**Matching a set maximum zone-centre phonon frequency without LO shift among crystals of three elements**

Using MACE-MPA-0 in MACE 0.3.16, candidates from 11 crystals of three elements are calculated in turn to find a maximum zone-centre phonon frequency without LO shift of 425.16 cm⁻¹, within 20.00 cm⁻¹. Mean nearest-neighbour distance of each candidate, from earlier calculations:

| candidate | mean nearest-neighbour distance (Å) |
|---|---|
| MnFeGe4 (I422) | 2.5689 |
| MnMoN2 (P-6m2) | 2.0973 |
| AlIn2Sb3 (Imm2) | 2.7394 |
| CoRuSi2 (P4/mmm) | 2.4481 |
| BaRuO3 (cubic perovskite) | 2.2001 |
| TiSiO4 (R-3m) | 1.6984 |
| ZrSi3C4 (P3m1) | 1.9415 |
| ZrWSi4 (F222) | 2.5924 |
| Lu2ZnS4 (spinel) | 2.4777 |
| NbGeO4 (Cmmm) | 1.9585 |
| HfSi4C5 (R3m) | 1.9257 |

Earlier results for crystals of three elements show that those with a larger mean nearest-neighbour distance mostly have a lower maximum zone-centre phonon frequency without LO shift. This guides the choice. MnMoN2 is calculated first and gives 525.30 cm⁻¹. Since the value is too high, BaRuO3 is tried next for its larger mean nearest-neighbour distance of 2.2001 Å. It gives 437.77 cm⁻¹. Close enough to 425.16 cm⁻¹, so this crystal is the one looked for.